Calculations with PET-OMat-S, run in UPET, are used here to find the biaxial strain in the (0001) plane that brings the density of MgZn3O4 (P3m1) to 4.826 g/cm³ within 0.005 g/cm³. The calculations can only be run at a fixed set of settings: -1, -0.5, 0, +0.5 and +1 %.

At 0 %, the starting point, the result is 4.775 g/cm³. It is well established that stretching a crystal usually lowers its density. Given that the current value is too low, -1 % is the natural next choice, and it yields 4.829 g/cm³.

Close enough: the search is complete. Interpolated between the calculated points, the setting for exactly 4.826 g/cm³ comes to about -0.944 %.